In this exercise we ask at which biaxial strain in the (100) plane the volume per atom of Sn2Pb2TeSe2S (P4/mmm) reaches 29.42 Å³, within 0.04 Å³. We answer it with r2SCAN calculations in the unnamed code. The available settings are limited to -0.75, 0, +0.75 and +1.5 %.

Run one is at 0 % and yields 29.16 Å³.

The value so far is too low. Since stretching a crystal usually gives it more volume, the next setting should be +0.75 %. It gives 29.44 Å³. The run at +0.75 % gives 29.44 Å³, which meets the target of 29.42 Å³. In all, the search needed two runs.